Which of 16 crystals of space group C2/m has a density of 6.74 g/cm³, to within 0.30 g/cm³? I answer it with PBEsol in GPAW 26.7.0, one candidate after another.

For each candidate, the mean atomic mass is already known. The table gives it.

\begin{tabular}{lr}
\hline
candidate & mean atomic mass (u) \\
\hline
MgCd2 & 83.04 \\
BiSb6 & 134.22 \\
TiNb2VSe8 & 76.37 \\
FeCo4 & 58.32 \\
CdCuS2 & 60.02 \\
Mn2CoIr & 90.26 \\
SiGePb & 102.64 \\
ScIn2Cu3O6 & 46.77 \\
BiAs & 141.95 \\
V3MoSe8 & 73.38 \\
W3Mo2 & 148.68 \\
CoGe & 65.78 \\
NbTe2 & 116.04 \\
SrCaMg4Sb4 & 71.20 \\
Ti2SiGe & 49.11 \\
Ca2BiSbO6 & 50.69 \\
\hline
\end{tabular}

For crystals of space group C2/m, earlier results show the mean atomic mass and the density mostly rising together. I use this to pick the next candidate. For TiNb2VSe8, the first candidate, the density comes out at 6.22 g/cm³. Since the result lies below the target, I pick MgCd2, whose mean atomic mass is higher at 83.04 u. It gives 6.77 g/cm³. This meets the target 6.74 g/cm³ within the tolerance, and the search ends with this crystal.